We searched for the biaxial strain in the (001) plane that brought the density of Zr4TaNbMo2N8 (Fmm2) to 8.46 g/cm³, within 0.02 g/cm³, using PET-MAD-S 1.6 calculations in UPET. Runs were limited to 0, +1, +2 and +3 %, and the answer was sought among these settings only.

Starting at 0 %, the calculation returned 8.84 g/cm³.

Because stretching a crystal usually lowers its density, a value that was too high pointed towards +1 %. The run at +1 % gave 8.70 g/cm³.

The last two runs, joined by a straight line, pointed to about +2.7 %. The next run was therefore made at +3 %, the nearest available setting, and gave 8.45 g/cm³.

The value fell within the tolerance around the target of 8.46 g/cm³, which ended the search.